This memo tracks a search on Al2In3As5 (Cm). The biaxial strain in the (001) plane is varied until the minimum direct gap is 0.90 eV within 0.01 eV. All runs use r2SCAN in VASP 6.6.1. The run grid is fixed at -1.5, -0.75, 0, +0.75 and +1.5 %. Points between these settings cannot be run.

We begin at 0 % and get 0.93 eV.

That is too high. One run does not show which way to go, so a second run is made at -1.5 %. It gives 0.98 eV.

A straight line through the last two runs reaches the target at about +0.90 %. The nearest available setting is +0.75 %. It gives 0.90 eV.

Result accepted: +0.75 %, with 0.90 eV. Total: three runs.

All runs are listed below in the order they were made.

<table>
<tr><th>strain (%)</th><th>minimum direct gap (eV)</th></tr>
<tr><td>0</td><td>0.93</td></tr>
<tr><td>-1.5</td><td>0.98</td></tr>
<tr><td>0.75</td><td>0.90</td></tr>
</table>